**Strain along [11-20] under uniaxial stress as a handle on the uniaxial stress of InCuSeS (R3m)**

For InCuSeS (R3m), the task is to tune the strain along [11-20] under uniaxial stress until the uniaxial stress is −0.741 GPa to within 0.080 GPa. The calculations were done with PET-MAD-S 1.6 in UPET 0.3.1. The calculations can only be done at -1, -0.5, +0.5 and +1 %. Any answer has to come from that set.

The first setting tried is +1 %, which gives 0.771 GPa. The value so far is too high. Since more stretching needs more tensile stress, the next setting to try is +0.5 %, which gave 0.409 GPa. A straight line through the last two runs hits the target at about −1.09 %. The nearest setting available is −1 %, which gives −0.734 GPa. That sits within the tolerance of the target, so no further runs are needed. Total: three runs.